Search among 9 crystals of space group Pmn2_1 for a degree of spin polarisation near the Fermi level of 26.82 % (tolerance 2.00 %). Each candidate run separately, PBEsol in the unnamed code. Mean atomic mass of each candidate, already known:

```
candidate  mean atomic mass (u)
FeRuTeC                    74.1
FeRuCS                     50.2
ScVSn2                     83.3
NbMnGa2                    71.8
MnCoTeC                    63.4
FeCoB2                     34.1
MnFeB2                     33.1
MnCoSeC                    51.2
MnFeP2                     43.2
```

Among crystals of space group Pmn2_1, those with a higher mean atomic mass have mostly had a lower degree of spin polarisation near the Fermi level in earlier results, so the search uses mean atomic mass as a guide. Run 1, NbMnGa2: degree of spin polarisation near the Fermi level 3.44 %. Below target, so lower mean atomic mass next: MnCoSeC, mean atomic mass 51.2 u, gives 26.54 %. Accepted as the crystal looked for. Total: two runs.